The aim is to find, among 10 crystals of space group Fm-3m, one with a formation energy of −0.325 eV/atom, within 0.080 eV/atom. We calculate the formation energy for one candidate at a time with PBEsol in VASP 6.6.1.

Earlier calculations have already provided the mean nearest-neighbour distance for all candidates. They are:

| candidate | mean nearest-neighbour distance (Å) |
|---|---|
| Ca2SiGeO6 | 1.953 |
| Sc6In2CN | 2.411 |
| Li3Pb | 2.862 |
| Sr2ZrFeO6 | 2.067 |
| BaSrCr2O6 | 2.079 |
| NaSr2ClO6 | 1.941 |
| Sr2CrPbO6 | 2.105 |
| Y6GaInC2 | 2.618 |
| SrIrPb2O6 | 2.157 |
| Rb2ZrCl6 | 2.705 |

Earlier results for crystals of space group Fm-3m show that those with a larger mean nearest-neighbour distance mostly have a higher formation energy. This helps decide which candidate to try next.

The search begins with Ca2SiGeO6, at −2.656 eV/atom.

Too low. We move to a larger mean nearest-neighbour distance and try Rb2ZrCl6 (2.705 Å), which gives −2.020 eV/atom.

The result is below the target, so the next candidate should have a larger mean nearest-neighbour distance. Li3Pb, with 2.862 Å, comes out at −0.352 eV/atom.

This is the crystal the search was after, found after three runs.